Using PBEsol in GPAW 26.7.0, we searched for the thickness of a film with (001) faces giving a band gap of 3.0 eV for AlN (rock salt), to within 0.1 eV. Only the settings 4, 6.1, 8.1 and 10.1 Å were accessible to the calculations.

The search began at 6.1 Å, with a result of 3.2 eV. Too high, with no direction known from one run: the next run was at 4 Å and gave 3.0 eV. This met the target of 3.0 eV within the tolerance after two runs in total.